At which biaxial strain in the (100) plane does the mean nearest-neighbour distance of TiRu2Mo (P4/mmm) come to 2.6275 Å, within 0.0020 Å? Calculations with PET-MAD-S 1.6 in UPET answer this. At present, the runs are limited to -1.6, -0.8, 0, +0.8 and +1.6 %.

The first run, at 0 %, gives 2.6441 Å. The value so far is too high. Since stretching a crystal usually moves its atoms apart, the next run uses -0.8 %, which gives 2.6354 Å. A linear estimate from the previous two runs gives about -1.53 %. Next comes -1.6 %, the nearest available setting, with 2.6273 Å. That result is close enough to 2.6275 Å, and the search stops after three runs.

For reference, the runs described above appear in the following table in the sequence in which they were performed.

```
strain (%)	mean nearest-neighbour distance (Å)
0	2.6441
-0.8	2.6354
-1.6	2.6273
```